Our target is a volume per atom of 12.70 Å³ for HfSnO4 (Cmmm), with a tolerance of 0.03 Å³. The quantity to vary is the biaxial strain in the (001) plane. Calculations are done with PET-OMat-S in UPET 0.3.1. The allowed settings are 0, +1, +2 and +3 %, and no others.

Step 1: run at +3 %. The value is 13.24 Å³. We have a value that is too high. It is known that stretching a crystal usually gives it more volume. That points the search toward +2 %. With +2 % we obtain 13.05 Å³. A linear estimate from the last two runs gives about +0.2 %. The nearest setting we can use is 0 %. There the value is 12.69 Å³. The value matches the target within the tolerance. The search is complete after three runs.